At which pressure does the mean nearest-neighbour distance of Ni6Cu2PdSn3 (P-3m1) reach 2.516 Å, within 0.001 Å? Calculations with PBEsol in GPAW are used to answer this. Calculations are available at 0, 1.5, 3, 4.5 and 6 GPa and at no other settings.

At 3 GPa, the starting point, the result is 2.509 Å. It is known that pressure usually brings the atoms closer together. Given a value that is too low, the search turns to 1.5 GPa, where the result is 2.516 Å. With this result inside the tolerance, the search stops here, having taken two runs.